The search determines the biaxial strain in the (0001) plane at which the volume per atom of TaWS4 (P-6m2) reaches 18.38 Å³ to within 0.03 Å³, using PBE+D3(BJ) calculations in VASP. The computed data cover only the settings -1, -0.5, 0, +0.5 and +1 %.

The first run, at -0.5 %, gives 17.92 Å³. With the current value too low, the search moves to +0.5 %, because stretching a crystal usually gives it more volume. This setting gives 18.24 Å³.

A straight line through the last two runs reaches the target at about +0.94 %, and the nearest available setting, +1 %, gives 18.40 Å³. The result matches the target of 18.38 Å³ within the tolerance, so the search ends after three runs.

The runs are tabulated below in order of execution.

```
strain (%)  volume per atom (Å³)
-0.5                       17.92
0.5                        18.24
1                          18.40
```